Using UPET 0.3.1 with PET-OMAD-S, the formation energy is calculated for candidates from 11 crystals of space group Imm2, one at a time, until one reaches -1.6975 eV/atom within 0.0600 eV/atom. Earlier calculations give the following values of volume per atom for the candidates.

```
candidate      volume per atom (Å³)
La2AlPtSn2                    25.90
Ga5Sb3As2                     26.05
ZnCd2S3                       22.75
Lu2Sc2Ga2InN7                 11.40
SrZrSi2Ge2                    20.59
BaZrSi2Ge2                    21.63
Hf2TiCN2                      11.00
Al2Ga3Sb4As                   27.50
YScAlN3                       11.39
AlIn2SbAs2                    28.39
Ga2In3Sb3As2                  29.57
```

The choice is guided by earlier results for crystals of space group Imm2, in which a larger volume per atom usually accompanies a higher formation energy. A first calculation, for Al2Ga3Sb4As, returns -0.1544 eV/atom. The result lies above the target. The next choice, Hf2TiCN2, has a smaller volume per atom of 11.00 Å³ and gives -1.6602 eV/atom. That matches the target of -1.6975 eV/atom to within tolerance, so this crystal is the one sought, found after two runs.